The volume per atom at which the pressure of BN (zinc blende) reaches 20.7 GPa, within 1.0 GPa, is determined from calculations with PBEsol in VASP 6.6.1. Only the settings 4.937, 5.266, 5.324, 5.528, 5.542, 5.588, 5.625, 5.637, 5.669, 5.696, 5.702, 5.716, 5.721, 5.723, 5.775, 5.789, 5.84, 5.856, 5.858, 5.881, 5.91, 5.953, 5.964, 5.975, 5.977, 6.035, 6.141, 6.211, 6.317, 6.767, 7.604 and 8.049 Å³ could be sampled in the runs.

At 5.702 Å³, a value of 11.5 GPa is obtained. The last value was found to be too low. This points to the side of 5.324 Å³, because a smaller volume means a higher pressure, and a value of 45.0 GPa was obtained with that setting. The last two runs define a straight line that meets the target near 5.598 Å³. The closest setting that can be used is 5.588 Å³, which gives 20.8 GPa. The target value, 20.7 GPa, is thus reached within the tolerance, and the search was stopped.